Calculations with PBEsol in VASP 6.6.1 serve to find the strain along [100] under uniaxial stress at which the volume per atom of In3Sb2As (Imm2) equals 32.315 Å³ within 0.020 Å³. No settings other than -1.5, -0.75, 0, +0.75 and +1.5 % were accessible to the calculations.

At 0 %, the first run yields 32.409 Å³. The result is too high, and because stretching a crystal usually gives it more volume, the search moves to -0.75 %, where the value is 32.304 Å³.

With this value inside the tolerance, no further runs are needed. An interpolation between the runs places exactly 32.315 Å³ at about -0.671 %.